At which biaxial strain in the (11-20) plane does the band gap of AlInAs2 (P3m1) come to 0.64 eV, within 0.01 eV? We answer this with PBEsol calculations in VASP. The settings we can compute are limited to -3, -2, -1 and 0 %.

Our first run is at -1 % and gives 0.58 eV. That is too low, and one run does not tell us which way to go, so we try a second run at 0 %. It gives 0.53 eV. From a straight line through the two latest points, the target should lie near -2.2 %. At -2 %, the nearest available setting, we get 0.64 eV. That falls within the tolerance, which finishes the search after three runs.